A mean nearest-neighbour distance of 2.02 Å, within 0.01 Å, was sought for Sc2AlN3 (P-3m1) by varying the thickness of a film with (10-10) faces. All runs were performed with PET-MAD-S 1.6 in UPET. Results can be obtained at 5.4, 8.1, 10.8 and 13.4 Å, and at no other settings.

A first run was made at 13.4 Å and gave 2.05 Å.

With the first run placed at the end of the range and its value found to be too high, the settings on one side were excluded. The calculation at 10.8 Å followed and gave 2.02 Å. As this falls within the tolerance, no further settings were examined.